### The mean nearest-neighbour distance of SrEuZrHfO6 (F-43m) as a function of the pressure

In this section I look for the pressure that brings the mean nearest-neighbour distance of SrEuZrHfO6 (F-43m) to 2.2107 Å, within 0.0010 Å, with calculations done in VASP at the r2SCAN level. Only the settings 0, 2, 4 and 6 GPa were available for the runs.

A first run was made at 0 GPa and gave 2.2260 Å.

It is known that pressure usually brings the atoms closer together. As the current value was too high, this pointed towards 4 GPa, and that run returned 2.2101 Å. Since this result lies within the tolerance, the search was complete after two runs.